A search over crystals of space group Cmmm that contain sulfur for a set density of states near the Fermi level

Exercise: which of 9 crystals of space group Cmmm that contain sulfur has a density of states near the Fermi level of 0.392 states/eV per atom, within 0.020 states/eV per atom? The density of states near the Fermi level is calculated with PBEsol in GPAW, one candidate at a time. We already know the mean nearest-neighbour distance of every candidate from earlier calculations. The values are as follows.

```
candidate,mean nearest-neighbour distance (Å)
TiMoS4,2.3517
W2S3O3,2.0606
KTa2AgS6,2.5019
VSnS4,2.3778
TiSnS4,2.4243
Ta2S5,2.3728
SrCd2S3,2.6082
CaCd2S3,2.5827
TaAlS4,2.3675
```

What do earlier results tell us? For crystals of space group Cmmm that contain sulfur, the density of states near the Fermi level is mostly lower when the mean nearest-neighbour distance is larger. We pick candidates with this in mind.

1. Start with SrCd2S3. Its density of states near the Fermi level is 0.152 states/eV per atom.
2. The value is below the target. The next candidate should have a smaller mean nearest-neighbour distance. We take TiSnS4, whose mean nearest-neighbour distance is 2.4243 Å. The result is 0.142 states/eV per atom.
3. For TiSnS4 the value moved the wrong way. The rule of thumb fails here. The mean nearest-neighbour distance alone does not decide the result. We continue. We are too low. A crystal with a smaller mean nearest-neighbour distance should help. TiMoS4 has 2.3517 Å and gives 0.673 states/eV per atom.
4. By a linear estimate, the target needs a mean nearest-neighbour distance of about 2.3901 Å. The nearest crystal left is VSnS4, with 2.3778 Å. Its value is 0.405 states/eV per atom.

This crystal meets the target of 0.392 states/eV per atom. We stop after four runs.